The question was at which strain along [001] under uniaxial stress the volume per atom of SnPbTeS (Pmmn) reaches 30.10 Å³, within 0.04 Å³. It was answered by calculations with PBE in VASP. Runs can only be carried out at the following settings: -1.2, 0, +1.2 and +2.4 %.

First, a run at 0 % was made, giving 29.87 Å³. It is known that stretching a crystal usually gives it more volume. With the current value too low, the search was therefore moved to +1.2 %, where 30.03 Å³ was found. Going further in the same direction, a run at +2.4 % was made, giving 30.21 Å³. The search ended without a suitable setting. The results for +1.2 % and +2.4 %, which are neighbours among the available settings, enclose the target of 30.10 Å³, yet both lie outside the tolerance. +1.2 % comes closest, at 30.03 Å³, and linear interpolation between the two gives about +1.7 % for the target.